## Tuning the strain normal to the plane of NbVCN (P3m1) by biaxial strain in the (0001) plane

Runs with PBEsol in SIESTA 5.4.2 are used to find the biaxial strain in the (0001) plane at which NbVCN (P3m1) reaches a strain normal to the plane of 0.89 %. A deviation of up to 0.20 % is accepted. The runs are limited to -3, -1.5, +1.5 and +3 %.

At +3 %, the first run yields -1.62 %. The current value is too low. The next setting follows from physics, because a crystal that is stretched in a plane usually gets thinner across it. We choose +1.5 %. It yields -0.79 %. A straight line through the last two runs reaches the target at about -1.5 %. The nearest available setting is -1.5 %. It gives 0.81 %. The result lies within the tolerance. No further runs are needed.